The volume per atom of ZnF2 (rutile) should come to 11.40 Å³ (tolerance 0.05 Å³). The pressure is varied, and each setting is calculated with MS2 in VASP. Runs can be done only at 0, 3, 6, 9 and 12 GPa.

First run at 0 GPa: 11.66 Å³.

Current value too high. As pressure lowers the volume per atom, 3 GPa is the setting to try now. It gives 11.40 Å³.

Close enough to 11.40 Å³. Stopped after two runs.